The aim is to find the biaxial strain in its plane at which the film height of WMoO6 (single layer) equals 6.29 Å to within 0.01 Å. Calculations were performed with r2SCAN in VASP. The computed settings are restricted to -0.8, 0, +0.8 and +1.6 %.

At 0 %, the first calculation yields 6.35 Å. The result lies above the target. A second run at +0.8 %, needed to establish the direction, gives 6.29 Å. With this result inside the tolerance, the search is complete. It required two runs.